The lattice parameter c of InCuO2 (P4mm) is to reach 2.9981 Å, within 0.0200 Å, by a suitable choice of pressure. Calculations with PBE in Quantum ESPRESSO find it. Runs are possible only at 0, 2, 4 and 8 GPa.

Run 1, at 0 GPa, gives 3.2940 Å. With the value too high and given that pressure usually shortens the lattice parameters, the search moves to 2 GPa. Result: 3.1732 Å. A linear estimate gives about 4.9 GPa. The nearest setting that can be run is 4 GPa. It gives 3.0832 Å. Still short of the target in the right direction, we move further to 8 GPa. It yields 2.9905 Å. Answer: 8 GPa, which gives 2.9905 Å. Four runs were needed in all. Exactly 2.9981 Å would lie at about 7.67 GPa, by interpolation between the runs.